Nb3Sb (Pm-3n): adjusting the pressure to reach a given volume per atom

Using MACE 0.3.16 and MACE-MPA-0, we look for the pressure at which the calculated volume per atom of Nb3Sb (Pm-3n) equals 18.03 Å³, allowing a deviation of 0.04 Å³. Keep in mind that runs are available only at 0, 3, 6 and 9 GPa, so the answer has to be one of these values.

We begin with a run at 0 GPa, which gives 18.82 Å³. Our current result is too high, and we know that pressure lowers the volume per atom. This tells us which side of the range to search, and the next run, with 6 GPa, gives 18.29 Å³. Fitting a straight line through the last two runs, we expect the target at about 8.9 GPa, so the next run is at 9 GPa, the nearest possible setting. It gives 18.06 Å³. Since the value now falls within the tolerance, no further runs are needed, and the search finishes after three runs.